The aim is to find the thickness of a film with (11-20) faces at which Sc2O3 (R3m) has a mean nearest-neighbour distance of 1.968 Å, to within 0.001 Å. Runs are made with PBEsol in Quantum ESPRESSO. Possible runs are restricted to the settings 5.1, 6.8, 8.5 and 10.2 Å.

We start at 6.8 Å and obtain 1.981 Å.
This is too high, and one run does not show which way to go, so a second run is made at 10.2 Å. It gives 1.991 Å.
That moved away from the target. Going the other way, to 5.1 Å, gives 1.969 Å.
This is within the tolerance, so the search stops here.